# A target elastic constant C44 among crystals of space group P-6m2

Goal: an elastic constant C44 of 30.0 GPa (tolerance 6.0 GPa) among 13 crystals of space group P-6m2. Method: MACE-MPA-0 in MACE 0.3.16, one candidate per run.

The table below gives the mean nearest-neighbour distance of each candidate, taken from earlier calculations.

```
candidate,mean nearest-neighbour distance (Å)
ScAlBi2O6,2.0608
Co7Si4,2.2948
W2MoN3,2.1677
Cd2AsI,2.9576
Y2Se2S,2.7904
In3ICl2,3.3082
Zn3Au,2.6982
TaCrMo2N4,2.1496
VCo2MoP4,2.2815
NbCrC2,2.1183
AlGaAg2O4,2.0225
Al2Ga2Pd7,2.5776
TaWSb2,2.7559
```

To choose among the candidates, I rely on earlier results for crystals of space group P-6m2, which show that those with a larger mean nearest-neighbour distance mostly have a lower elastic constant C44.

1. I began with W2MoN3, whose elastic constant C44 I calculated as 189.7 GPa.
2. The result is above the target. Next came In3ICl2, with a larger mean nearest-neighbour distance of 3.3082 Å, which gave 5.0 GPa.
3. Since the value falls short of the target, I took Cd2AsI, whose mean nearest-neighbour distance is smaller at 2.9576 Å. The result was 0.9 GPa.
4. Against the rule of thumb, Cd2AsI moved away from the target. Since the mean nearest-neighbour distance does not decide everything, I carried on. To bring the value up, I picked Y2Se2S, with a smaller mean nearest-neighbour distance (2.7904 Å), and got 7.0 GPa.
5. To bring the value up, I picked Zn3Au, with a smaller mean nearest-neighbour distance (2.6982 Å), and got 30.1 GPa.

The calculation for Zn3Au gave 30.1 GPa, which meets the target of 30.0 GPa. The search took five runs.